Calculations with PBEsol in VASP serve to determine the biaxial strain in the (001) plane at which RbCaInP2 (P-4m2) reaches a volume per atom of 33.8 Å³, within 0.1 Å³. Calculations can be carried out only at the following settings: -2.4, -1.2, 0, +1.2 and +2.4 %.

The search starts at 0 %, which gives 33.3 Å³. So far the result is too low, and stretching a crystal usually gives it more volume. This points to +1.2 % as the next setting, which yields 33.8 Å³. Here the result falls within the tolerance, which concludes the search.